**Adjusting biaxial strain in the (0001) plane to reach a chosen volume per atom for Zn2GeSnO6 (R3)**

For Zn2GeSnO6 (R3), at which biaxial strain in the (0001) plane does the volume per atom come to 10.41 Å³ within 0.02 Å³? This is settled by rigid-ion Morse calculations in LAMMPS. The set-up allows -1.5, -0.75, 0, +0.75 and +1.5 % only, so any answer has to come from one of these.

We begin at 0 %, which gives 10.21 Å³.

Current result too low. Physically, stretching a crystal usually gives it more volume. That points towards +1.5 %, which returns 10.41 Å³. Inside the tolerance, so no further runs are needed. Two runs in all.